We want the share of Mg replaced by Zn that brings the density of Mg2Si (antifluorite) to 2.64 g/cm³. A deviation of up to 0.20 g/cm³ is accepted. The runs use BEEF-vdW, in VASP. Runs are only possible at 0, 25, 50, 87.5 and 100 %.

A first calculation at 50 % gives 3.40 g/cm³. The result lies above the target, and one run gives no direction. So we also run at 87.5 %, which gives 4.58 g/cm³. A straight line through the last two runs reaches the target at about 26 %. The nearest setting available is 25 %. It gives 2.63 g/cm³. This is within the tolerance, so the search ends.